Which of these 12 crystals that contain palladium has a formation energy of 0.8201 eV/atom, within 0.0300 eV/atom? The formation energy is calculated with PBE in VASP 6.6.1, one candidate at a time. Earlier calculations give the volume per atom of each candidate, listed below.

```
candidate,volume per atom (Å³)
ZrPd2PtGe2 (P2/m),16.8
PdIr3Ge4 (Pm),16.1
Pd2Pt3 (I4/mmm),15.5
In3Pd8Sb (P-6m2),17.2
Pd3Ge (Cu3Au type),15.2
Li2Pd3SN8 (R-3m),10.8
LaPd2Sn (P4/mmm),21.9
Sm4CoPd4As5 (Cmcm),20.0
Ag3Pd (Pnnm),17.1
NiPdTeSe (P3m1),18.8
MnNiPdGe (F-43m),13.8
Ni2PdRh11B6 (Cm),11.5
```

The choice is guided by earlier results for crystals that contain palladium, where the formation energy is mostly lower when the volume per atom is larger.

We start with Ag3Pd, which gives -0.0395 eV/atom. Since that is too low, we pick Li2Pd3SN8, whose volume per atom is smaller at 10.8 Å³. Its result is 0.8157 eV/atom. So this is the crystal we were looking for.